### Finding the biaxial strain in its plane that gives Sn2SeS3 (single layer) the wanted minimum direct gap

To find out at which biaxial strain in its plane the minimum direct gap of Sn2SeS3 (single layer) equals 1.595 eV within 0.008 eV, a series of rSCAN runs was made in GPAW 26.7.0. All geometries were relaxed with PBEsol first, and the values here were calculated on those. Runs exist for 0, +1, +2 and +3 % and for no other settings.

We start at +2 %, which gives 1.573 eV.

Too low so far. To see which way the value moves, we add a run at 0 %, which gives 1.484 eV.

That moved away from the target, so we switch to the other side and try +3 %, which gives 1.611 eV.

This search has no setting that works. The target of 1.595 eV sits between the results for +2 % and +3 %, which are next to each other among the available settings, and neither is close enough. Of the two, +3 % comes nearest with 1.611 eV. A linear interpolation gives about +2.6 % for the target.

Here are all the runs described above, in the order they were made.

```
strain (%)  minimum direct gap (eV)
2                             1.573
0                             1.484
3                             1.611
```